For Mg2Si (antifluorite), the strain along [111] under uniaxial stress is varied until the volume per atom equals 21.317 Å³ within 0.020 Å³. Each run uses PBEsol in VASP 6.6.1. Only the settings -1.6, -0.8, 0, +0.8 and +1.6 % are accessible to the calculations.

Starting point: 0 %, with a result of 21.084 Å³. So far the result is too low. It is known that stretching a crystal usually gives it more volume. The next setting is therefore +1.6 %, and it yields 21.304 Å³. This is within the tolerance of the target, and the search stops after two runs.